The search described below seeks the biaxial strain in the (001) plane at which Si2Ge (Cm) has a density of 3.348 g/cm³, within 0.007 g/cm³, with every run done with PET-OMat-S in UPET 0.3.1. Runs are available at -0.75, 0, +0.75 and +1.5 % and at no other settings, which means the setting in question can only be one of these.

Starting at -0.75 %, the calculation gives 3.366 g/cm³. It is known that stretching a crystal usually lowers its density. With the current value too high, this pointed the search toward +0.75 %, and the run there gave 3.300 g/cm³.

Drawing a straight line through the two most recent points puts the target at roughly -0.34 %, and the run at 0 %, the nearest available setting, yields 3.332 g/cm³. Here the search stops short of success: the target 3.348 g/cm³ lies between the results for -0.75 % and 0 %, with no setting in between, and neither result is within the tolerance. The closer one is 0 %, at 3.332 g/cm³, and linear interpolation suggests about -0.35 %.

The following table gathers these runs, ordered as they were performed.

| strain (%) | density (g/cm³) |
|---|---|
| -0.75 | 3.366 |
| 0.75 | 3.300 |
| 0 | 3.332 |